The task is to find the strain along [100] under uniaxial stress at which B2SbAs (Cm) has a volume per atom of 16.152 Å³, within 0.020 Å³, using r2SCAN-L calculations in VASP. Runs are possible at 0, +1, +2 and +3 %, and at no other settings.

The search opens at 0 %, with a result of 15.925 Å³.

It is well established that stretching a crystal usually gives it more volume. Given that the current value is too low, +2 % is the natural next choice, and it yields 16.147 Å³. That is within the tolerance, so the search ends after two runs.